This memo sets out a search among 11 crystals of space group Cmc2_1 for a minimum direct gap of 1.341 eV within 0.080 eV, calculating one candidate at a time with PBEsol in GPAW 26.7.0. Earlier calculations give the following values of volume per atom for the candidates.

| candidate | volume per atom (Å³) |
|---|---|
| Si2P2S | 19.567 |
| Cs2Se3 | 35.787 |
| Mg2ZnSe2S | 23.616 |
| Mg2HgSe2S | 25.831 |
| Mg3Ti2O7 | 10.087 |
| RbYCdAs2 | 26.589 |
| Mg2CdSe2S | 25.522 |
| Ti2N2O | 16.290 |
| Cd3SeS2 | 25.686 |
| ScTaO4 | 12.631 |
| Cs2S3 | 32.948 |

The selection draws on earlier results for crystals of space group Cmc2_1, in which a larger volume per atom has mostly been accompanied by a smaller minimum direct gap.

1. First candidate: Mg3Ti2O7, giving a minimum direct gap of 2.896 eV.
2. Since the value is too high, the search moves to a larger volume per atom and takes Mg2ZnSe2S (23.616 Å³), which yields 2.368 eV.
3. Being too high, this points towards a larger volume per atom. The candidate Cs2S3, with a volume per atom of 32.948 Å³, gives 1.349 eV.

This crystal meets the requirement, and no further candidates need checking.